# Finding a chosen formation energy among crystals of four elements

Which of these 12 crystals of four elements has a formation energy of -2.25 eV/atom, within 0.09 eV/atom? The formation energy is calculated with PBEsol in Quantum ESPRESSO 7.5, one candidate at a time.

Here are the candidates together with their volume per atom, as found in earlier calculations.

\begin{tabular}{lrr}
\hline
candidate & structure & volume per atom (Å³) \\
\hline
CaZn2Cd3S6 & P3m1 & 23.609 \\
RbTiCuN2 & P-4m2 & 16.320 \\
Ti2TaNi3Ge3 & Amm2 & 13.604 \\
In4SbP2N & Cm & 24.372 \\
Sr2HgPdO4 & P4/mmm & 17.758 \\
In4BiSbP2 & Cm & 30.573 \\
In2CuAgS4 & P-4m2 & 22.198 \\
TiTaPb2O6 & I4/m & 12.581 \\
Ga3In2As3N2 & C2 & 19.137 \\
Zn3Be2Se4S & I-4m2 & 19.439 \\
CaZnW2O8 & P2 & 11.933 \\
Ba2InSbS5 & Cmc2\_1 & 26.160 \\
\hline
\end{tabular}

Among crystals of four elements, a larger volume per atom has mostly gone with a higher formation energy in earlier results. That is a useful guide for picking the next candidate.

1. A first calculation for Ga3In2As3N2 yields a formation energy of -0.18 eV/atom.
2. Too high. Moving to a smaller volume per atom, the next choice is CaZnW2O8 (11.933 Å³), which yields -2.31 eV/atom.

CaZnW2O8 meets the target with -2.31 eV/atom, after two runs in all.